Searching crystals of four elements for a target maximum zone-centre phonon frequency without LO shift

Using PET-OMAD-S in UPET 0.3.1, candidates from 12 crystals of four elements are calculated one after the other until one has a maximum zone-centre phonon frequency without LO shift within 20.0 cm⁻¹ of 165.0 cm⁻¹. Known mean atomic mass for all candidates:

| candidate | mean atomic mass (u) |
|---|---|
| Al2Ga3InN6 (R3) | 38.50 |
| HfTi2TaSi4 (Pm) | 70.94 |
| Sc4Ga3PN8 (Pm) | 33.25 |
| Hf2Ti2C3N (R3m) | 62.84 |
| BaSrCa2Sn2 (Pmn2_1) | 90.42 |
| AlTlAsP (Pmm2) | 84.31 |
| Y2Sc2InN5 (I4/mmm) | 45.26 |
| SrCaCd4As4 (C2/m) | 87.70 |
| MgInAgSn (F-43m) | 91.43 |
| Hf2TiNb3N6 (P3m1) | 63.97 |
| SiGePbC (R3m) | 79.98 |
| ScZnInC2 (P-4m2) | 49.84 |

Within crystals of four elements, earlier results mostly pair a higher mean atomic mass with a lower maximum zone-centre phonon frequency without LO shift. The selection follows this.

HfTi2TaSi4 is calculated first and gives 447.2 cm⁻¹.

The result lies above the target, so the search moves to a higher mean atomic mass. MgInAgSn, at 91.43 u, gives 160.6 cm⁻¹.

Found it. This crystal meets the tolerance after two runs.